For Ba2ZrTiO6 (P4/mmm), the strain along [001] under uniaxial stress is sought at which the mean nearest-neighbour distance equals 2.191 Å to within 0.001 Å. The mean nearest-neighbour distance is calculated with rigid-ion Morse using LAMMPS 22 Jul 2025. Only the settings 0, +0.8, +1.6 and +2.4 % were available for the calculations.

A first calculation was made at 0 %. It gave 2.181 Å.

It is known that stretching a crystal usually moves its atoms apart. As the present value is too low, the search moved to +0.8 %, which gave 2.186 Å.

A linear estimate from the last two results places the target near +1.60 %. The run at +1.6 %, the closest setting available, gave 2.191 Å.

This result falls within the accepted tolerance around the target of 2.191 Å. No further setting was tested.